Which share of Al replaced by Ga gives AlCdSbTe (R3m) a lattice parameter a of 7.6578 Å, to within 0.0010 Å? This is determined by calculations with PBEsol in the unnamed plane-wave code. The available settings are 0, 33.3, 66.7 and 100 %, and runs at any other setting are not possible.

A first calculation at 66.7 % yields 7.6630 Å.
Since one run cannot show the direction, and the value is above the target, the next run is at 100 %. It yields 7.6580 Å.
This matches the target within tolerance. Two runs in total.